Runs with PBEsol in CP2K 2026.2 are used to determine the share of Se replaced by Te at which ZrSeS (single layer) has a mean nearest-neighbour distance of 2.593 Å, within 0.002 Å. Results can only be obtained for 0, 25, 50 and 75 %.

At 25 %, the first calculation gives 2.605 Å. The value is above the target. One run alone does not indicate the direction, so a second is made at 50 %, giving 2.623 Å. On a linear estimate from the two latest runs, the target lies near 8 %. The nearest setting is 0 %, giving 2.593 Å. This lies within the tolerance, so the search ends here.